### The band gap of crystals that contain cadmium: a screening

We search 12 crystals that contain cadmium for one whose band gap equals 0.34 eV within 0.05 eV. Each candidate in turn gets a calculation with optB88-vdW in SIESTA.

For every candidate, we already know the mean atomic mass, listed here:

```
candidate	structure	mean atomic mass (u)
CdZnS2	R3m	60
Zn2Cd3HgS6	P3m1	72
Zn2Cd3HgSe6	P3m1	95
Zn2Cd3HgTe6	P3m1	120
TaVCdO6	Cm	49
Cd4TeSe2S	Pmm2	96
Be2CdHgS4	P3m1	57
ZnIn4CdO8	F-43m	55
Y2Mg3Cd5	Amm2	81
MgZn2CdO4	Pm	41
Mg2Cd2TeS3	P3m1	62
CdAg2	Immm	109
```

Among crystals that contain cadmium, a higher mean atomic mass mostly goes with a smaller band gap, as earlier results show. The search uses this to choose its candidates.

Starting with Zn2Cd3HgSe6, we find a band gap of 0.18 eV. The result lies below the target. We therefore turn to Y2Mg3Cd5, whose mean atomic mass of 81 u is lower, and obtain 0.00 eV. Y2Mg3Cd5 does not follow the rule of thumb: its result lies further from the target, so more than the mean atomic mass matters. Since the value is too low, we choose Mg2Cd2TeS3, with a lower mean atomic mass of 62 u. The calculation gives 0.34 eV. With this result, the search has found the crystal it needs.